## The volume per atom of Si (diamond) as a function of strain along [111] under uniaxial stress

At which strain along [111] under uniaxial stress does the volume per atom of Si (diamond) reach 20.170 Å³, within 0.010 Å³? This is answered by calculations with PBEsol in VASP 6.6.1. Only the settings -0.75, 0, +0.75 and +1.5 % can be computed.

The search starts at 0 %. The result there is 20.070 Å³.

The current value is too low, and stretching a crystal usually gives it more volume. Accordingly, +0.75 % is chosen next. It gives 20.165 Å³.

Since this value is within the tolerance, no further run is needed. In total, the search took two runs.